### Finding the pressure at which Cs3Sb (Fm-3m) reaches a wanted band gap

We look for the pressure at which Cs3Sb (Fm-3m) has a band gap of 1.12 eV (to within 0.01 eV), using r2SCAN in GPAW. We used structures previously relaxed at the PBEsol level. Runs can be performed at 0, 0.5, 1, 1.5 and 2 GPa, but not at any intermediate setting.

We start at 0 GPa, which gives 1.33 eV.

A value that is too high at an end setting leaves only one direction open. Moving that way, we try 0.5 GPa next and find 1.27 eV.

Going further in the same direction, to 1 GPa, yields 1.22 eV.

A straight line through the last two runs reaches the target at about 2.00 GPa. The nearest available setting, 2 GPa, gives 1.12 eV.

This matches the target of 1.12 eV within the tolerance, so the search ends.